This search goes through 11 crystals of three elements one at a time, calculating the band gap with r2SCAN in VASP, until one reaches 0.776 eV within 0.050 eV. All structures were relaxed with rVV10 before these calculations.

The candidates with their known mean atomic mass:

```
candidate  structure  mean atomic mass (u)
ZnSnO2          P4mm                  54.0
GeSnS4         P-3m1                  53.3
PtSO            P3m1                  81.0
MnBrN          P-6m2                  49.6
ReSbBr         P-6m2                 129.3
Mo4Te7Se        P3m1                 113.0
Ga2Ge2Te5      P-3m1                 102.5
Ge4Se3S           Pm                  69.9
RePBr          P-6m2                  99.0
ReAsBr         P-6m2                 113.7
GeSnC2         P-6m2                  53.8
```

Going by earlier results for crystals of three elements, candidates with a higher mean atomic mass should mostly have a smaller band gap, so the choice is made on that basis.

1. The search starts with GeSnC2, giving 0.885 eV.
2. The result is above the target, so we moved to ZnSnO2, whose mean atomic mass is higher at 54.0 u. It gives 1.811 eV.
3. The result for ZnSnO2 moved away from the target, against the rule of thumb, so the mean atomic mass is not all that counts. The search continues. With the result above the target, Ga2Ge2Te5 follows, having a mean atomic mass of 102.5 u, which is higher. Its result is 0.000 eV.
4. Linearly, the target should lie at a mean atomic mass of about 81.7 u. The nearest remaining crystal is PtSO (81.0 u), which gives 0.749 eV.

This is the crystal sought, so the search ends here.